For Ag5Br4F (I4/mmm), the pressure is to be found at which the mean nearest-neighbour distance comes to 2.4909 Å ± 0.0050 Å. Each setting is calculated with r2SCAN in VASP. Calculations are available only at the following settings: 0, 1.5, 3 and 6 GPa.

At 3 GPa, the starting point, the calculation gives 2.5335 Å.

The value so far is too high. Since pressure usually brings the atoms closer together, the next run moves to 6 GPa, which gives 2.4919 Å.

This value satisfies the tolerance, so the protocol stops at this point.